Candidates: 14 crystals that contain aluminium. Target effective hole mass 0.789 mₑ ± 0.040 mₑ. One calculation per candidate, rSCAN, GPAW. Minimum direct gap for each candidate, from earlier calculations:

| candidate | structure | minimum direct gap (eV) |
|---|---|---|
| YAlAs2 | P3m1 | 1.73 |
| Al2AsP | R3m | 2.62 |
| AlGa3P4 | P3m1 | 1.89 |
| Al5GaAs6 | Pmm2 | 1.77 |
| AlBSbP | P3m1 | 1.43 |
| AlGaAsP | Pmm2 | 1.80 |
| Al3AsP2 | P3m1 | 2.89 |
| AlB2As3 | I-4m2 | 0.94 |
| Al2AsP | Cm | 2.07 |
| YAlP2 | P3m1 | 1.93 |
| SrTiAl2O6 | R32 | 2.23 |
| BaZrAl2O6 | I-42m | 3.42 |
| YAl2GaN4 | P3m1 | 3.04 |
| YAlN2 | P3m1 | 2.95 |

Earlier results for crystals that contain aluminium show that a larger minimum direct gap mostly goes with a larger effective hole mass. This guides the choice of candidates here.

First candidate: AlGaAsP. Effective hole mass: 0.253 mₑ.

This is too low, so the next candidate has a larger minimum direct gap: Al2AsP (R3m), with 2.62 eV. It gives 0.304 mₑ.

To bring the result up, YAl2GaN4 is calculated next, with a larger minimum direct gap of 3.04 eV. It gives 0.806 mₑ.

This crystal fits. No further candidates checked.